The question here is which of 8 crystals of space group C2/c reaches a minimum direct gap of 2.5 eV, give or take 0.1 eV. We calculated the minimum direct gap one candidate at a time, using HSE06 in VASP 6.6.1. The table below lists the formation energy of each candidate, taken from earlier calculations.

| candidate | formation energy (eV/atom) |
|---|---|
| CaPb2O5 | -1.3196 |
| CaGe2O5 | -2.1973 |
| LiInSi2O6 | -2.5654 |
| Ta2O5 | -2.9555 |
| BaTiS4 | -1.4561 |
| CaSn2O5 | -2.0014 |
| LaNbO4 | -3.3423 |
| CaSi2O5 | -3.0143 |

Our choice was guided by earlier results for crystals of space group C2/c, where those with a higher formation energy mostly have a smaller minimum direct gap.

We started with CaPb2O5, which gives 1.7 eV.

Since this is too low, the next candidate should have a lower formation energy. We chose BaTiS4 (-1.4561 eV/atom) and got 2.5 eV.

This matches 2.5 eV within the tolerance, so the search is over.